## Reaching a target ionisation energy in Al2GaInP4 (P3m1) by varying the thickness of a film with (11-20) faces

This study searches for the thickness of a film with (11-20) faces that brings the ionisation energy of Al2GaInP4 (P3m1) to 5.507 eV, to within 0.020 eV, using PBEsol calculations in Quantum ESPRESSO. Only the settings 3.9, 5.9, 7.8 and 9.8 Å were available for the runs.

The first run, at 7.8 Å, gives 5.644 eV.

The result exceeds the target, and one run is not enough to tell which way to go. At 5.9 Å, the second run yields 5.670 eV.

Since the change was in the wrong direction, the next calculation goes to the other side, to 9.8 Å, and gives 5.512 eV.

The result lies within the tolerance, and the search is complete after three runs.

Each run mentioned above appears in the table that follows, in the order in which it was performed.

| thickness (Å) | ionisation energy (eV) |
|---|---|
| 7.8 | 5.644 |
| 5.9 | 5.670 |
| 9.8 | 5.512 |